The question is at which biaxial strain in the (100) plane the density of MoB (Cmcm) equals 8.391 g/cm³, to within 0.020 g/cm³. It is answered by revTPSS calculations carried out in VASP. Runs are available only at the following settings: 0, +1.2, +2.4 and +3.6 %.

The initial calculation at +3.6 % yields 8.248 g/cm³.

Because stretching a crystal usually lowers its density, and the value obtained so far is too low, the search moves to +1.2 %. This run gives 8.511 g/cm³.

From a linear estimate the target lies at about +2.3 %. At +2.4 %, the nearest available setting, the value is 8.379 g/cm³.

The result agrees with the target of 8.391 g/cm³ within the tolerance. The search is complete after three runs.